We calculate the minimum optical phonon frequency of 12 crystals that contain indium one by one with r2SCAN in VASP 6.6.1 until one lands within 4 cm⁻¹ of 101 cm⁻¹.

Earlier calculations supply the mean nearest-neighbour distance for every candidate. The table collects these values.

| candidate | mean nearest-neighbour distance (Å) |
|---|---|
| AlIn2As3 (I-4m2) | 2.5562 |
| Al3InN4 (P3m1) | 1.9091 |
| In3AuP2Te2 (P-4m2) | 2.6352 |
| Al2In (CdI2 type) | 2.8827 |
| LuInN2 (I4_1/amd) | 2.3199 |
| InTlTe2 (I4/mcm) | 3.0348 |
| BaIn3 (Cu3Au type) | 3.5322 |
| In7Au4Sb (P-43m) | 2.8523 |
| AlIn4As5 (I-4m2) | 2.5920 |
| AlIn3N4 (Cmmm) | 2.2023 |
| In3AuSb2Te2 (P-4m2) | 2.7955 |
| InF3 (R-3c) | 2.0825 |

The choice draws on earlier results for crystals that contain indium: where the mean nearest-neighbour distance is larger, the minimum optical phonon frequency is mostly lower. The search begins with In3AuP2Te2. Its minimum optical phonon frequency comes out at 13 cm⁻¹. Below target. Next comes Al3InN4, with a smaller mean nearest-neighbour distance (1.9091 Å), and the result is 99 cm⁻¹. That value meets the target, which identifies this crystal and ends the search.